### The pressure at which AlBN2 (Pmm2) attains a chosen minimum direct gap

Here the question is at which pressure the minimum direct gap of AlBN2 (Pmm2) comes to 2.50 eV (within 0.01 eV). Calculations with rev-vdW-DF2 in Quantum ESPRESSO provide the answer. Runs are available at 0, 1.5, 3 and 4.5 GPa and at no other settings.

A first run at 3 GPa returns 2.46 eV. That falls short of the target. To find out which way the setting should move, we ran a second calculation at 4.5 GPa, which gives 2.50 eV. This meets the target of 2.50 eV within the tolerance, which concludes the search.